The target is a mean nearest-neighbour distance of 2.518 Å for NbP (I4_1md), within 0.002 Å. We calculate with PBE in VASP 6.6.1 to locate the biaxial strain in the (001) plane that gives it. Runs are available at -3, -2, -1 and 0 % and at no other setting.

We start at 0 % and obtain 2.540 Å. The value so far is too high. Since stretching a crystal usually moves its atoms apart, the search moves to −2 %, which gives 2.518 Å. With this the search reaches 2.518 Å within the tolerance and stops.